For Sr2TiSnO6 (Fm-3m), the task is to find the pressure at which the mean nearest-neighbour distance equals 2.131 Å to within 0.001 Å. The runs below are rigid-ion Morse calculations done in LAMMPS. You may choose only among 0, 1.5, 3, 4.5 and 6 GPa, since no other settings can be run.

At 0 GPa, the first run gives a value of 2.138 Å. We know that pressure usually brings the atoms closer together. With the current value too high, this points to 1.5 GPa as the next setting, which gives 2.131 Å. That is close enough to 2.131 Å, and no further runs are needed.